The search asks which of 11 crystals that contain manganese has a density of states near the Fermi level of 0.40 states/eV per atom, within 0.02 states/eV per atom. The density of states near the Fermi level is calculated with PBE in SIESTA, one candidate at a time.

The known mean atomic masses of the candidates are given in the table that follows.

| candidate | structure | mean atomic mass (u) |
|---|---|---|
| MnAl4Pt | I4/mmm | 59.7 |
| BaLaMn2Sb4 | I4mm | 109.1 |
| Mn6PtIr | P-6m2 | 89.6 |
| Ba2TaMnO6 | P4/mmm | 60.7 |
| MnFe3CoPd3 | P-4m2 | 75.1 |
| Mn2InB2 | Cmmm | 49.3 |
| MnCoRh6 | P-6m2 | 91.4 |
| MnCo2Pd | P4mm | 69.8 |
| MnAl2Cu | P4/mmm | 43.1 |
| MnGeSe3 | R3c | 72.9 |
| BaMnO3 | cubic perovskite | 48.1 |

Since earlier results for crystals that contain manganese show that those with a higher mean atomic mass mostly also have a higher density of states near the Fermi level, the mean atomic mass served as a guide in choosing the next candidate.

For MnGeSe3, the first crystal tried, the result is 0.68 states/eV per atom.

Being above the target, this calls for a lower mean atomic mass. The next candidate is therefore MnAl4Pt, whose mean atomic mass of 59.7 u leads to 0.39 states/eV per atom.

This crystal is the one that was looked for, and the search stopped here.